# Crystals of space group C2/m with a desired minimum direct gap

Which of 11 crystals of space group C2/m has a minimum direct gap of 1.035 eV, within 0.040 eV? We calculate the minimum direct gap one candidate at a time with r2SCAN+D3(BJ) in GPAW 26.7.0.

The mean atomic mass, already known, is listed for each candidate:

| candidate | mean atomic mass (u) |
|---|---|
| W2TeSe3 | 122.03 |
| BiSe2 | 122.31 |
| Pt3SnS8 | 80.04 |
| NbSeSBr2 | 72.75 |
| InS | 73.44 |
| PtSn2S6 | 69.43 |
| NbBr4 | 82.50 |
| GaTe | 98.66 |
| GeAs | 73.78 |
| SiBr3 | 66.95 |
| MoSeS | 68.99 |

Earlier results show that crystals of space group C2/m with a higher mean atomic mass mostly have a smaller minimum direct gap. The selection follows this trend.

1. First, Pt3SnS8 is calculated: 1.473 eV.
2. To lower the result, the next candidate has a higher mean atomic mass: NbBr4 at 82.50 u, yielding 1.099 eV.
3. This is too high, so a crystal with a higher mean atomic mass follows: GaTe (98.66 u), giving 1.338 eV.
4. GaTe departs from the expected trend, moving away from the target. Factors beyond the mean atomic mass matter, and the search continues. To lower the result, the next candidate has a higher mean atomic mass: W2TeSe3 at 122.03 u, yielding 1.362 eV.
5. The step to W2TeSe3 went the wrong way, showing that the mean atomic mass is not all that counts. We continue. To lower the result, the next candidate has a higher mean atomic mass: BiSe2 at 122.31 u, yielding 1.008 eV.

The search stops here: this is the crystal sought.